## Matching a wanted maximum instantaneous d-shell moment among crystals of space group P4/mmm

Our goal is a crystal with a maximum instantaneous d-shell moment of 3.10 μB, within 0.07 μB, among 14 crystals of space group P4/mmm. With PBEsol+DMFT in w2dynamics 1.1.5 on the bands of Quantum ESPRESSO 7.5, we calculate one candidate at a time until we find one. The crystal structures used here had been relaxed beforehand with PBEsol. DMFT describes the paramagnet at 600 K.

Earlier calculations already give the maximum lasting d-shell moment for each candidate, as listed in the following table.

| candidate | max. lasting moment of a d shell (μB) |
|---|---|
| FeNi | 2.08 |
| FeCo2Ni | 2.08 |
| ZnCuO2 | 0.92 |
| Sc2CoSn | 0.44 |
| FeNi2Pd | 2.72 |
| MnFeIr6 | 1.09 |
| MnIr | 1.77 |
| SrNiO2 | 1.77 |
| NbV3 | 0.42 |
| FeCoPtMo | 2.28 |
| FeCo2Pd | 2.43 |
| NiPt | 0.31 |
| FePd3 | 2.97 |
| FeCo2Pt | 2.28 |

For crystals of space group P4/mmm, earlier results suggest that a larger maximum lasting d-shell moment mostly goes with a larger maximum instantaneous d-shell moment. This trend helps us decide which candidate to try next.

As a first candidate we take FeCo2Pd, which gives 2.70 μB.

Because the value is below the target, we look for a larger maximum lasting d-shell moment and take FePd3 (2.97 μB). Its result is 3.08 μB.

This is the crystal we wanted, found after two runs.